The task is to find the biaxial strain in the (10-10) plane at which YScAl2O6 (P-3m1) has a minimum direct gap of 5.085 eV, within 0.010 eV. The calculations use r2SCAN in VASP. Runs are possible only at -2.4, -1.2, 0, +1.2 and +2.4 %.

At 0 %, the first calculation gives 4.981 eV. The value is below the target. With one point the direction is unknown. A second run at +1.2 % gives 4.887 eV. A straight line through the last two runs reaches the target near -1.3 %. The nearest available setting is -1.2 %, which gives 5.052 eV. The last step went the right way, but not far enough. The next run goes further, to -2.4 %. It gives 5.089 eV. The result is close enough to the target. No further runs are needed.